Adjusting pressure to reach a set minimum direct gap for H3C4S2NO (P-1)

The aim is to find the pressure at which the minimum direct gap of H3C4S2NO (P-1) comes to 1.27 eV, within 0.01 eV, using r2SCAN-L calculations in VASP 6.6.1. Structures used here come from an earlier relaxation with HSE06+D3. The accessible settings are limited to 0, 0.5, 1 and 1.5 GPa, and no intermediate values can be run.

Starting at 1.5 GPa, the result is 1.21 eV. With the first run at the end of the available range and its result too low, all remaining candidates lie on one side. 1 GPa is tried next and gives 1.27 eV. The search is complete, since this value is within the tolerance.